Which of 14 crystals that contain selenium has a formation energy of -0.492 eV/atom, within 0.040 eV/atom? To find out, I calculated the formation energy with PBEsol in Quantum ESPRESSO for one candidate after another. Here are the candidates with their volume per atom, as found in earlier calculations:

\begin{tabular}{lrr}
\hline
candidate & structure & volume per atom (Å³) \\
\hline
MgZnSe2 & R-3m & 19.300 \\
RbOs2Se6 & Fd-3m & 26.650 \\
Cd3HgSeS3 & P3m1 & 25.817 \\
HgPbSeS & P3m1 & 31.045 \\
ZnHg6Te6Se & R3m & 32.961 \\
Hg5Se2S3 & R3m & 26.810 \\
Hf5Se3S & Cm & 20.163 \\
ZnHgSe2 & P-4m2 & 25.450 \\
MnCdSe2 & R3m & 26.258 \\
GaCdSbSe & R3m & 28.243 \\
Cd2Hg2Te3Se & P3m1 & 33.118 \\
TiSe & Pnma & 16.826 \\
CdSnTeSe & P4mm & 26.681 \\
Pb2TeSe & R-3m & 30.725 \\
\hline
\end{tabular}

Among crystals that contain selenium, the earlier calculations mostly pair a larger volume per atom with a higher formation energy. I applied this rule only to crystals that contain selenium when choosing the next candidate.

1. I started with GaCdSbSe, whose formation energy came out as -0.333 eV/atom.
2. That is too high, so I moved to a crystal with a smaller volume per atom: Cd3HgSeS3, at 25.817 Å³. It gave -0.492 eV/atom.

Since this result is within the tolerance, I stopped here. This is the crystal the search was for.